The aim was to identify, among 13 crystals of four elements, a crystal whose elastic constant C33 equals 203 GPa to within 10 GPa. Calculations at the r2SCAN level were run with the unnamed code for one candidate at a time. Values of mean nearest-neighbour distance from earlier calculations are collected below for all candidates.

| candidate | mean nearest-neighbour distance (Å) |
|---|---|
| InBPN (P3m1) | 1.820 |
| Nb4Si2CN (P-3m1) | 2.315 |
| AlGa5SbAs5 (P3m1) | 2.474 |
| CaInAsSe (R3m) | 2.706 |
| Mn2FeP6C6 (P-31m) | 1.711 |
| AlNi2AgTe4 (I-42m) | 2.533 |
| Al4Co2CuRu (I4/mmm) | 2.456 |
| LaSc2S4Cl (P4/mmm) | 2.552 |
| MgGaInTe4 (I-4) | 2.692 |
| Lu2MgHfO6 (R3) | 2.081 |
| Ga3CuAs2Se2 (P-4m2) | 2.427 |
| AlInAsP (P3m1) | 2.479 |
| Na4MgTe2Cl2 (I4/mmm) | 2.770 |

The selection is guided by earlier results for crystals of four elements, in which a larger mean nearest-neighbour distance mostly went with a lower elastic constant C33. The search was started with AlNi2AgTe4. Its elastic constant C33 was found to be 68 GPa. The value falls short of the target. Accordingly, Lu2MgHfO6, whose mean nearest-neighbour distance is smaller at 2.081 Å, was calculated next and yielded 204 GPa. This crystal is therefore the one that was sought, and the search is ended.